## What strain along [001] under uniaxial stress brings Mn2Fe2N (Cmmm) to the wanted maximum atomic spin moment

Problem: find the strain along [001] under uniaxial stress for which the maximum atomic spin moment of Mn2Fe2N (Cmmm) is 1.81 μB, within 0.01 μB. Method: calculations with PBEsol, carried out in Quantum ESPRESSO. Only the settings -2.25, -1.5, -0.75 and 0 % are available for the runs, so the answer has to be one of these.

At -2.25 %, the first calculation gives 1.73 μB. Next comes -1.5 %, which gives 1.77 μB. It is chosen because the first run, made at the extreme setting, gave a value that was too low, so only settings on the opposite side are left to try. The linear estimate from the last two runs is about -0.75 %. The closest setting we can use is -0.75 %, and there the result is 1.81 μB. No more runs are needed, since this result is within the tolerance of the target.